We sought, among 15 crystals of space group P3m1, a crystal with a longitudinal speed of sound of 3.733 km/s, within 0.100 km/s. The longitudinal speed of sound was calculated for one candidate at a time with PBEsol in VASP. The volume per atom of each candidate, as known from earlier calculations, is listed in the table below.

| candidate | volume per atom (Å³) |
|---|---|
| MgZnCd4S6 | 23.5 |
| Ga2PN | 15.5 |
| Ga2InAs3 | 24.5 |
| AlGa2Sb2P | 25.9 |
| ZnCd2Se3 | 26.2 |
| Ga3SbP2 | 22.7 |
| Cd4TeS3 | 27.0 |
| TiWN | 11.9 |
| In3NiAg | 19.5 |
| BaTiSe3 | 26.1 |
| LaYTe3 | 33.6 |
| Al6Sb2AsP3 | 23.6 |
| Hf2NbC2N | 11.6 |
| AlIn3P4 | 24.1 |
| Zn2CdHgS4 | 22.1 |

The choice of the next candidate draws on earlier results for crystals of space group P3m1, in which a larger volume per atom was mostly accompanied by a lower longitudinal speed of sound.

For BaTiSe3, taken first, the result is 3.922 km/s.

Since the result is too high, a candidate with a larger volume per atom was selected, namely Cd4TeS3 (27.0 Å³), which gives 3.783 km/s.

This crystal meets the requirement, and no further candidates were examined.